Search among films that contain nitrogen for a specified value of the electron affinity

An electron affinity of 5.640 eV, within 0.060 eV, is sought among 11 films that contain nitrogen. For this purpose, the candidates are calculated individually with the unnamed code at the r2SCAN level. The crystal structures were relaxed beforehand with PBEsol. The candidates are listed below together with their band gap, taken from earlier calculations.

```
candidate         crystal structure                     film  band gap (eV)
In5As3N2(11-20)                 R3m                    7.9 Å           0.59
AlGa4N5(10-10)                    –  14 Å, Al at the surface           2.21
Sc3InN4(11-20)                 R-3m                    8.0 Å           0.72
AlB2PN2(100)                   Imm2                    5.1 Å           0.99
In4As2PN(11-20)                 R3m                    8.1 Å           0.92
SrTaNO2(010)                 Pmc2_1                   17.2 Å           1.97
Ga4BN5(10-10)                     –   14 Å, B at the surface           2.26
TiSiN2O(010)                     Cc                    5.8 Å           2.32
Sn3N4(0001)                  P6_3/m                    8.6 Å           0.35
AlGa4P2N3(11-20)                R3m                    6.8 Å           1.64
YScInN3(11-20)                 P3m1                    8.3 Å           1.08
```

The choice of the next candidate was guided by earlier results for films that contain nitrogen, according to which the electron affinity mostly falls as the band gap rises.

For AlB2PN2(100), the first candidate, the electron affinity is calculated to be 4.399 eV. As the value falls short of the target, a candidate with a smaller band gap is chosen, namely Sn3N4(0001) (0.35 eV), which yields 5.606 eV. This crystal is thus the one sought, and no further candidates were calculated. In total, two runs were made.